Task: find the pressure that gave LiBC (P6_3/mmc) a mean nearest-neighbour distance of 1.806 Å, to within 0.002 Å. The calculations were done with PW91 in GPAW 26.7.0. Calculations were limited to the settings 0, 3, 6 and 12 GPa.

A first run was made at 0 GPa. It gave 1.851 Å.
The result so far was too high. Since pressure usually brings the atoms closer together, the next run used 6 GPa, which gave 1.827 Å.
A straight line through the last two runs reached the target at about 11.2 GPa. The nearest available setting was 12 GPa, which gave 1.807 Å.
The result was close enough to 1.806 Å, within the tolerance, and the search stopped here.